We look for the biaxial strain in the (0001) plane that brings the density of Ba2TiVS6 (P-3m1) to 4.23 g/cm³. A deviation of 0.01 g/cm³ is allowed. The method is PBEsol, in GPAW. The available settings are 0, +0.75, +1.5 and +2.25 %, and no others.

The calculation at 0 % comes first. It gives 4.39 g/cm³.

So far the value is too high. Since stretching a crystal usually lowers its density, we move to +0.75 %. The result is 4.33 g/cm³.

A straight line through the last two runs reaches the target at about +2.00 %. The nearest available setting is +2.25 %. It gives 4.23 g/cm³.

The value lies within the tolerance, so we stop.